Here there are 11 crystals that contain carbon, and the goal is the one whose minimum direct gap comes to 2.85 eV, within 0.10 eV. Each candidate is calculated separately with PBEsol, using VASP 6.6.1. To guide the choice, this is the mean atomic mass of every candidate, already known:

```
candidate          mean atomic mass (u)
Cs4CuRhC4 (P-3m1)                    75
HfSi4C5 (I-4)                        35
Sc2CF2 (P-3m1)                       28
SnH5CI3N2 (Amm2)                     45
ZnCO3 (R-3c)                         25
SrC2 (P-1)                           37
SnC3O8 (C2)                          24
LaCO (C2/m)                          56
ScH3C3O6 (R3m)                       14
ZrCO4 (I4_1/amd)                     28
KSrCO3F (P-6m2)                      29
```

We lean on earlier results for crystals that contain carbon here, which show that those with a higher mean atomic mass mostly have a smaller minimum direct gap.

We start with SnH5CI3N2, and its minimum direct gap comes out as 0.46 eV. The value is too low. The next choice is therefore ScH3C3O6, which has a lower mean atomic mass of 14 u, and its result is 3.43 eV. Drawing a straight line through the last two points, the target should sit near a mean atomic mass of 20 u. The closest remaining candidate is SnC3O8, at 24 u, which gives 2.88 eV. So the search stops here, since this crystal is the one we were after, found after three runs.